The task is to find the strain along [001] under uniaxial stress at which FeNiPt2 (P4/mmm) has a transverse strain of −0.4 %, within 0.1 %. The runs use MACE-MPA-0 in MACE. Results can be obtained for -2.4, -1.2, +1.2 and +2.4 %, and for no other settings.

Run one is made at −1.2 % and gives 0.4 %.

Known from physics: a crystal that is stretched in one direction usually shrinks across it. With the current value too high, the search moves to +1.2 % and obtains −0.4 %.

Since this lies within the tolerance of the target value, no further runs are needed.